A search among crystals of two elements for a prescribed density

The target is a density of 2.8 g/cm³, within 0.5 g/cm³, among 13 crystals of two elements. The density is obtained for one candidate at a time from PBE calculations in VASP 6.6.1.

The mean atomic mass of each candidate is already known and is listed below.

| candidate | mean atomic mass (u) |
|---|---|
| C5N (F-43m) | 12 |
| LiMo3 (I4/mmm) | 74 |
| AlN (I4/mmm) | 20 |
| BP2 (P4_222) | 24 |
| NbRu (P4/mmm) | 97 |
| IrRu4 (I4/m) | 119 |
| GaP3 (Cu3Au type) | 41 |
| MgTl (CsCl type) | 114 |
| ReBi (CsCl type) | 198 |
| PtS (zinc blende) | 114 |
| OsTe (P4/mmm) | 159 |
| Au2W (Pn-3m) | 193 |
| Sn7O16 (P2/m) | 47 |

In earlier results for crystals of two elements, the mean atomic mass and the density mostly rise together: a higher mean atomic mass goes with a higher density. This is used to select candidates.

The search begins with NbRu, which gives 10.1 g/cm³. This is too high, so a crystal with a lower mean atomic mass is taken next: C5N, whose mean atomic mass is 12 u. It gives 2.5 g/cm³. Having reached the target after two runs, the search ends with this crystal.